Finding the biaxial strain in the (001) plane at which InAs (zinc blende) reaches a target volume per atom

We want the biaxial strain in the (001) plane at which InAs (zinc blende) has a volume per atom of 29.051 Å³. A tolerance of 0.050 Å³ is allowed. The runs use MACE-MPA-0 in MACE. Runs are possible only at -4.5, -3, -1.5 and 0 %.

Starting at 0 % gives 29.724 Å³. We try -1.5 % next, because the value is too high and stretching a crystal usually gives it more volume. The run gives 29.407 Å³. Draw a straight line through the last two points. It hits the target near -3.2 %. The next run is at -3 % and gives 29.066 Å³. So -3 % is the answer. It gives 29.066 Å³, which meets the target of 29.051 Å³.

The table lists all runs described above, in the order they were made.

| strain (%) | volume per atom (Å³) |
|---|---|
| 0 | 29.724 |
| -1.5 | 29.407 |
| -3 | 29.066 |